# TaMoC2 (R-3m): finding the pressure that gives the wanted Fermi velocity

At which pressure does the Fermi velocity of TaMoC2 (R-3m) come to 5.646 ×10⁵ m/s, within 0.010 ×10⁵ m/s? We run PBE calculations in SIESTA 5.4.2 to find out. We restrict the search to 0, 3, 6 and 9 GPa, since the setup allows runs at these settings only.

Our first run uses 0 GPa and returns 5.582 ×10⁵ m/s. At the outermost setting the first run gives a value that is too low. The remaining candidates all lie on one side, and the next run, with 6 GPa, gives 5.712 ×10⁵ m/s.

The last two runs define a straight line that meets the target at roughly 3.0 GPa. We take 3 GPa, the nearest available setting, and obtain 5.648 ×10⁵ m/s. That meets the tolerance, and the search for 5.646 ×10⁵ m/s ends here.